For HfTiO4 (Cm), the strain along [010] under uniaxial stress is sought at which the minimum direct gap comes to 3.200 eV (within 0.005 eV). The runs use PBE in VASP. Only the settings -2, -1, 0, +1 and +2 % are available for runs.

Starting at 0 %, the result is 3.167 eV. The value is below the target, but one run cannot show the direction. At +2 % the result is 3.099 eV.

A straight line through the last two runs reaches the target at about −1.0 %. The nearest available setting is −1 %, which gives 3.182 eV. Drawing a straight line through the last two results puts the target near −1.7 %. The run at −2 %, the nearest setting, gives 3.199 eV. That is within the tolerance. The search stops here, after four runs.